Crystals that contain chromium: selection by transverse speed of sound

Calculations with PET-OMat-S in UPET, made for one candidate at a time, are used to identify which of 17 crystals that contain chromium has a transverse speed of sound of 2.77 km/s, within 0.10 km/s. For each candidate, the volume per atom is known from earlier calculations and is given here.

| candidate | volume per atom (Å³) |
|---|---|
| TaCrC2 (P-6) | 10.579 |
| MnCrSe2 (P-3m1) | 18.866 |
| CrMoO6 (P4/mmm) | 13.426 |
| LaMnCrGe2 (I-4m2) | 18.910 |
| TaCrN2 (R-3m) | 9.663 |
| Ta2CrMoN4 (P3m1) | 12.161 |
| CrMoAs4 (P2/m) | 18.347 |
| CrReO4 (P-43m) | 14.686 |
| HfTaCrN3 (P3m1) | 10.316 |
| Nb4Cr2C3 (P-3m1) | 12.909 |
| Cr2Cu2C (P4/mmm) | 11.715 |
| CrRuN2 (P3m1) | 11.039 |
| CrCdSe2 (R3m) | 27.016 |
| CrNi10W (Cm) | 11.240 |
| Cr4N3 (I4/mmm) | 9.174 |
| Hf5TiCr2N8 (I4/mmm) | 10.905 |
| Ti2NbVCr2N6 (P-3m1) | 9.426 |

Among crystals that contain chromium, a larger volume per atom has mostly gone with a lower transverse speed of sound in earlier results. The choice of candidate follows this. First in line is CrCdSe2. Its calculated transverse speed of sound is 1.18 km/s. This is too low, so a crystal with a smaller volume per atom comes next: LaMnCrGe2, whose volume per atom is 18.910 Å³. It gives 2.77 km/s. In total two runs were needed to find the crystal that was looked for.